### Search for a target elastic constant C12 among crystals of space group P3m1

Calculations with PET-MAD-S 1.6 in UPET 0.3.1, made for one candidate at a time, are used to identify which of 15 crystals of space group P3m1 has an elastic constant C12 of 224.56 GPa, within 6.00 GPa.

The following table lists the mean nearest-neighbour distance of each candidate, known from earlier calculations.

```
candidate	mean nearest-neighbour distance (Å)
YAlIn2N4	2.0674
Cd5HgTe3S3	2.6421
Al2InAsP2	2.4250
Al2Ga2SbAs3	2.4828
Al3Ga3Sb5P	2.5848
Ga3SbAs2	2.4840
Si5Ge	2.3611
YGa5N6	1.9701
Ge2Pb9C	2.7064
InCu2Ag	2.6381
Ga5SbAs2N4	2.0486
HfNb2Mo3N6	2.2045
Cd2HgTe2S	2.6997
Al3B2AsN6	1.7299
ZnCdHgS3	2.4397
```

Previous results show a trend within crystals of space group P3m1: a larger mean nearest-neighbour distance mostly goes with a lower elastic constant C12. The search uses this to choose.

The first candidate is Cd5HgTe3S3, with a calculated elastic constant C12 of 36.28 GPa.

Since the result falls short of the target, the next candidate is Al3B2AsN6, with a smaller mean nearest-neighbour distance of 1.7299 Å. Its result is 225.39 GPa.

With this value inside the tolerance, the search is complete after two runs.